How to screen crystals that contain tin for a target Young's modulus

Here we look for a crystal with a Young's modulus of 16 GPa, within 2 GPa, among 10 crystals that contain tin. One candidate at a time is calculated with PET-OMat-S+D3(BJ) using UPET 0.3.1. Since the volume per atom of each candidate was calculated earlier, we can list it right away:

```
candidate   structure  volume per atom (Å³)
GeSnSe3S         P3m1                 23.29
GeSn3Se6S2      P-3m1                 23.98
GeSn3Se4S4       P3m1                 23.35
SnSeS            P3m1                 24.13
SnPbBr6            R3                 34.07
ZnSnSe2           R3m                 26.86
HfSnSe2S2        P2/m                 23.74
SiGeSn2           R3m                 28.03
GeSn3S8         I-42m                 24.41
Ge3Sn3N8           R3                 13.24
```

Earlier results for crystals that contain tin show that those with a larger volume per atom mostly have a lower Young's modulus. We can use this to guide the choice.

1. We begin with HfSnSe2S2. Its calculated Young's modulus is 55 GPa.
2. That is too high, so next is a crystal with a larger volume per atom: SiGeSn2, at 28.03 Å³. It gives 80 GPa.
3. Here SiGeSn2 breaks the rule of thumb, since its result lies further from the target. This shows that volume per atom is not everything, so we keep searching. Because the result is too high, we choose SnPbBr6, whose volume per atom of 34.07 Å³ is larger. Its result is 15 GPa.

That value is close enough to the target of 16 GPa, and this crystal is the one the search was after. It took three runs.